Exercise: at which biaxial strain in the (0001) plane does the band gap of YGaN2 (P3m1) reach 1.066 eV, within 0.020 eV? Calculations with PBE in VASP 6.6.1 answer this. Structures: relaxed with PBEsol before the calculations reported here. We may compute the crystal at -2.4, -1.2, 0, +1.2 and +2.4 % and at no other setting.

We begin at 0 % and obtain 0.964 eV. One run below the target fixes no direction, so a second is made at -1.2 %, giving 1.029 eV. A straight line through the last two runs reaches the target at about -1.9 %. The nearest available setting is -2.4 %, which gives 1.079 eV. This lies within the tolerance, so the search ends after three runs.